# HgSiBi2 (P3m1): lattice parameter c against pressure

For HgSiBi2 (P3m1), the pressure is adjusted until the calculated lattice parameter c lies within 0.01 Å of 7.50 Å. All runs use PBEsol in VASP. The set of permitted settings is restricted to 0, 1.5, 3 and 4.5 GPa.

Starting at 0 GPa, the result is 7.55 Å.

Present result: too high. Relevant relation: pressure usually shortens the lattice parameters. Next setting: 1.5 GPa. Result at 1.5 GPa: 7.50 Å.

The result lies within the tolerance, so the search ends here.